The mean nearest-neighbour distance of In3Ru (P4_2/mnm) is to be brought to 2.6864 Å, within 0.0020 Å, by adjusting the strain along [110] under uniaxial stress. Each run is a PBE calculation in VASP. Calculations are available at the following settings only: -3, -1.5, 0, +1.5 and +3 %.

The search begins at 0 %, which gives 2.6961 Å. It is known that stretching a crystal usually moves its atoms apart. With the current value too high, the appropriate next setting is therefore −3 %, giving 2.6789 Å. Linear estimation from the last two runs suggests −1.7 %. Taking the nearest available setting, −1.5 %, one obtains 2.6870 Å. This falls within the tolerance of the target, so the search ends.